We used VASP with revTPSS to work out which pressure gave ZrTiO4 (P-4m2) a density of 5.363 g/cm³, allowing 0.010 g/cm³ either way. Only the settings 0, 2, 4 and 8 GPa are admissible for the calculations.

To begin with we ran at 0 GPa, and the result was 5.302 g/cm³.

At this point the value was too low. We knew that pressure raises the density, so we moved to 4 GPa, which gave 5.415 g/cm³.

The linear estimate from the last two runs put the target at about 2.2 GPa, so we went to 2 GPa, the nearest available setting. That gave 5.361 g/cm³.

So we had hit the target within the tolerance and stopped.